At which biaxial strain in the (0001) plane does the minimum direct gap of MoS2 (P6_3/mmc) reach 2.374 eV, within 0.010 eV? I answer this with HSE06 calculations in Quantum ESPRESSO 7.5. The crystal structures used here had been relaxed beforehand with PBE+D3(BJ). Calculations can be run at -0.5, 0, +0.5 and +1 %, but not at values in between or beyond these.

The first run, at 0 %, gives 2.303 eV. Too low so far. I need a second point to see the direction, and the run at +0.5 % gives 2.238 eV. The straight line through the last two results crosses the target at about −0.55 %. At the nearest setting, −0.5 %, I get 2.370 eV. The search is complete after three runs, as the result falls within the tolerance.

For reference, here are all the runs from this workflow in the order in which they were carried out.

```
strain (%)  minimum direct gap (eV)
0                             2.303
0.5                           2.238
−0.5                          2.370
```